To find which of 10 crystals that contain sulfur reaches a minimum direct gap of 2.93 eV within 0.09 eV, calculations with LDA in Quantum ESPRESSO 7.5 are made candidate by candidate. Prior to the calculations, PBE was used to relax the crystal structures. The table below lists the mean atomic mass, already known, for each candidate.

| candidate | structure | mean atomic mass (u) |
|---|---|---|
| ZnSO4 | F-43m | 27 |
| LiLaSO | P4/nmm | 48 |
| CdZnS2 | P3m1 | 60 |
| Zn5TeSe2S2 | I-4m2 | 68 |
| Y4CdAs4S | R3m | 80 |
| CdS | wurtzite | 72 |
| Sc4CdAs4S | R3m | 62 |
| LaCuSO | P4/nmm | 63 |
| ZrSO | P2_13 | 46 |
| Zn8Te3Se3S2 | Pm | 75 |

Since earlier results for crystals that contain sulfur show a higher mean atomic mass mostly going with a smaller minimum direct gap, the candidates are chosen accordingly.

To begin with, Sc4CdAs4S is calculated and yields 1.32 eV.

With the result below the target, ZrSO is chosen for its lower mean atomic mass of 46 u. It gives 2.95 eV.

Since this is within the tolerance of the target value, this crystal is the one that was looked for, found after two runs.